Tuning the volume per atom of Li3Sb (Fm-3m) by share of Sb replaced by Bi

The share of Sb replaced by Bi required for Li3Sb (Fm-3m) to have a volume per atom of 18.11 Å³, within a tolerance of 0.07 Å³, is found through a series of PBEsol calculations in GPAW. Runs can be carried out at 0, 33.3, 66.7 and 100 %, and at no other setting.

The search begins at 33.3 %, where the result is 17.67 Å³.

As the value falls short of the target and the direction of change is not yet known, a further run at 0 % is made. It yields 17.23 Å³.

A straight line through the last two runs reaches the target at about 67 %. The nearest available setting is 66.7 %, which gives 18.13 Å³.

This value lies within the tolerance of the target, so the search stops here.